Calculations with HSE06, done in the unnamed plane-wave code, are used to find the shear strain between [001] and [100] at which the band gap of MgSiAs2 (I-42d) comes to 1.736 eV, within a tolerance of 0.007 eV. Before these calculations, all structures were relaxed with r2SCAN. For reference, the available settings are 0, +1.8, +3.6 and +5.4 %, and no others.

We begin at +5.4 %, which gives 1.667 eV.

Since the first run already used the outermost setting and fell short, only one side of the range is left to try. With +1.8 %, the value comes out at 1.792 eV.

A straight line through the last two runs reaches the target at about +3.4 %. The nearest available setting is +3.6 %, which gives 1.739 eV.

This falls within the tolerance, so the search is complete.